Among 14 crystals of space group Pnma, we want the one that reaches a mean nearest-neighbour distance of 3.11 Å, within 0.04 Å. We compute the mean nearest-neighbour distance with PET-MAD-S 1.6 in UPET 0.3.1, one crystal after another. For each candidate, the mean atomic mass is already known. Here it is:

```
candidate  mean atomic mass (u)
CsPbBr3                  115.96
PdSi                      67.25
LaInO3                    60.35
LaRhO3                    57.96
CsPbCl3                   89.29
TlPbBr3                  130.26
YPt                      141.99
CaZrTe3                  102.82
PtSi                     111.58
GeAs2S4                   50.10
LaScO3                    46.37
CaSi2                     32.08
ZrPtSi                   104.80
CsPbI3                   144.16
```

If we look at earlier results for crystals of space group Pnma, a higher mean atomic mass mostly comes with a larger mean nearest-neighbour distance. We choose the next candidate with that in mind.

1. Our first calculation, for CaSi2, gives a mean nearest-neighbour distance of 2.62 Å.
2. The result is below the target, so we go for a higher mean atomic mass. With PdSi, at 67.25 u, we get 2.44 Å.
3. With PdSi, we move further from the target instead of closer. So mean atomic mass doesn't decide everything, and we go on. Since we're below the target, we try TlPbBr3, with its higher mean atomic mass of 130.26 u. It gives 3.10 Å.

That is the one we want, so we stop the search after three runs.